The question is which biaxial strain in the (110) plane gives Si (diamond) a strain normal to the plane of -0.55 %, allowing 0.06 %. It is settled by PBE calculations in VASP 6.6.1. Calculations are available only at the following settings: -1.5, -0.75, +0.75 and +1.5 %.

The first run, at -1.5 %, gives 0.79 %. At this point the value is too high. From physics, a crystal that is stretched in a plane usually gets thinner across it, so +0.75 % comes next, with a result of -0.35 %. Moving further in the same direction, to +1.5 %, gives -0.67 %. No setting meets the target. Neighbouring settings +0.75 % and +1.5 % give results on either side of -0.55 %, both outside the tolerance. Of the two, +1.5 % comes closest with -0.67 %, and a linear interpolation places the target at about +1.22 %.